Calculations with rigid-ion Morse in LAMMPS are used to determine the biaxial strain in the (100) plane at which the density of Ba2ZrTiO6 (P4/mmm) equals 6.28 g/cm³, within a tolerance of 0.01 g/cm³. Each run must use one of the following settings: -2.4, -1.6, -0.8 and 0 %.

At -2.4 %, the calculation yields 6.35 g/cm³. Because the current value is too high and stretching a crystal usually lowers its density, the setting is moved accordingly. The run at -0.8 % gives 6.22 g/cm³.

The last two runs suggest, by a linear estimate, a setting of about -1.54 %. The closest one available is -1.6 %, and it yields 6.28 g/cm³. Since this is within the tolerance, the search is complete.

All of the runs discussed so far are collected in the following table, in the order of execution.

| strain (%) | density (g/cm³) |
|---|---|
| -2.4 | 6.35 |
| -0.8 | 6.22 |
| -1.6 | 6.28 |